The maximum atomic spin moment of LaNi5 (P6/mmm) is to be brought to 1.411 μB, within 0.010 μB, by varying the share of Ni replaced by Co. Each run is a PBEsol calculation in VASP 6.6.1. Runs are possible only at the following settings: 0, 20, 60, 80 and 100 %.

Starting at 100 %, the result is 1.449 μB. With the first run at the edge of the range already too high, the remaining candidates all lie on one side. The next is 80 %, with 1.446 μB. The change was in the right direction but too small, so the next run is further on, at 60 %. It gives 1.415 μB. This matches the target of 1.411 μB within the tolerance, so the search ends after three runs.